The task: find, among 14 crystals that contain lutetium, a crystal whose transverse speed of sound comes within 0.06 km/s of 2.56 km/s. MACE computes one candidate after the other with MACE-MPA-0. Earlier calculations already give the mean nearest-neighbour distance of each candidate, listed below.

```
candidate	structure	mean nearest-neighbour distance (Å)
Lu2TiNbO7	Cm	1.96
LuYSi2O7	C2	1.75
LuScO3	P-3m1	2.17
LuGaIn2O6	P-6m2	2.09
LuScGe2O7	C2	1.84
Lu2Ge2O7	Fd-3m	1.98
Lu2Si3N4O3	P-42_1m	1.79
LuAl5	P6/mmm	2.78
Lu2PN	P4/mmm	2.59
LuAl2GaO6	R3	1.93
Lu2TaNbSi4O16	P-4m2	1.73
LuTiB4	Immm	2.02
Lu3MgO	Pm-3m	2.57
Lu2O3	P-3m1	2.22
```

Among crystals that contain lutetium, a larger mean nearest-neighbour distance mostly goes with a lower transverse speed of sound, according to earlier results. The search uses this to pick its next candidate. Lu2Si3N4O3 goes first, with a transverse speed of sound of 3.64 km/s. Too high. We turn to LuScO3, whose mean nearest-neighbour distance is larger at 2.17 Å, and obtain 2.28 km/s. The last two results, joined by a straight line, suggest a mean nearest-neighbour distance of about 2.09 Å. Among those left, LuGaIn2O6 (2.09 Å) fits best. Its result is 2.79 km/s. After three runs, the search ends without a match. The results so far and the rule that guides the search put the mean nearest-neighbour distance of the wanted crystal between 2.09 Å and 2.17 Å, yet none of the untried candidates falls in that range. The closest result belongs to LuGaIn2O6, at 2.79 km/s.